Identification of a crystal with a target maximum gap near the Fermi level among point defects in crystals that contain tin

The aim was to find which of 10 point defects in crystals that contain tin has a maximum gap near the Fermi level of 0.53 eV to within 0.03 eV. Candidates were calculated one after another with the unnamed plane-wave code at the PBE+D3(BJ) level.

The following table lists the candidates together with their distance to the site's neighbours, taken from earlier calculations.

```
candidate,crystal structure,defect,mean distance to neighbours (Å)
ZrSnSe4,P-3m1,11.1% In,2.780
SnSbPS6,R3,"In-doped, cell of 36 atoms",2.670
Zr2Sn2Se5S3,Cm,"Br-doped, cell of 24 atoms",2.882
HfSnS4,P-3m1,"Bi-doped, cell of 24 atoms",2.698
SnSeS,P3m1,"Cl-doped, cell of 36 atoms",2.786
CdSn2O3,C2/m,"F-doped, cell of 36 atoms",2.470
SnS2,CdI2 type,"12.5% P, −1.6% biaxial strain in the (0001) plane",2.582
TiSnSe2S2,P3m1,"Sb-doped, cell of 24 atoms",2.653
Sn3Se2S4,P-3m1,"Br-doped, cell of 36 atoms",2.882
MgSnO2,Cm,"F-doped, cell of 32 atoms",2.353
```

Earlier results for point defects in crystals that contain tin show that those with a larger distance to the site's neighbours mostly have a smaller maximum gap near the Fermi level. This trend was used to guide the choice of candidates.

1. The calculation for Cl-doped SnSeS, chosen as the first candidate, yielded 0.32 eV.
2. As the value was too low, Bi-doped HfSnS4 was taken next because of its smaller distance to the site's neighbours of 2.698 Å. A value of 0.33 eV was obtained.
3. Since the value fell short of the target, SnS2 with 12.5% P, with a smaller distance to the site's neighbours of 2.582 Å, was calculated next, yielding 0.51 eV.

Agreement within the tolerance was thereby obtained, and the search among the crystals was ended after three runs.